# Tuning the volume per atom of Li2TaNbO6 (R3) by varying the biaxial strain in the (0001) plane

Using PBE in VASP 6.6.1, we searched for the biaxial strain in the (0001) plane at which the volume per atom of Li2TaNbO6 (R3) came to 11.21 Å³, within 0.03 Å³. Calculations could be done only for the settings 0, +1.2, +2.4 and +3.6 %, and no values between or beyond these were available.

The first setting tried was 0 %, and the result was 10.85 Å³. At this point the value was too low. From physics, stretching a crystal usually gives it more volume. Following this, +2.4 % was run next and gave 11.23 Å³.

Since this lay within the tolerance, no further runs were needed, and two runs had been made in total. Interpolating between the runs, exactly 11.21 Å³ would have been reached at about +2.27 %.